Which of 8 films that contain oxygen has an ionisation energy of 5.75 eV, within 0.20 eV? We answer this by calculating candidates one by one with PBE in GPAW 26.7.0.

We begin from the mean nearest-neighbour distance of each candidate, known from earlier calculations and shown in the table below.

```
candidate,crystal structure,film,mean nearest-neighbour distance (Å)
NbSi2BiO8(100),I-4m2,10.3 Å,1.74
Na6PbO5(100),I4mm,7.8 Å,2.21
CaTa2O6(100),P4_2/mnm,4.9 Å,1.92
GeO2(100),rutile,9.0 Å,1.88
Al2O3(100),C2/m,17.4 Å,1.81
K2O(0001),P-3,4.5 Å,2.63
ZnCdO2(11-20),P3m1,3.4 Å,1.94
VAlO4(100),I-4m2,5.5 Å,1.78
```

For films that contain oxygen, a larger mean nearest-neighbour distance mostly goes with a lower ionisation energy, as earlier results show. We use this to choose among the candidates.

1. A first calculation for K2O(0001) yields an ionisation energy of 1.66 eV.
2. This is too low, so we turn to a crystal with a smaller mean nearest-neighbour distance: Na6PbO5(100), with 2.21 Å. It gives 3.71 eV.
3. The last two results, taken along a straight line, point to a mean nearest-neighbour distance of about 1.79 Å. Among those left, VAlO4(100) with 1.78 Å is nearest, and it gives 7.36 eV.
4. A straight line through the last two results puts the target at a mean nearest-neighbour distance of about 1.97 Å. Of the remaining candidates, ZnCdO2(11-20) comes nearest with 1.94 Å, and it gives 5.85 eV.

This is the crystal that was sought, so the search ends here.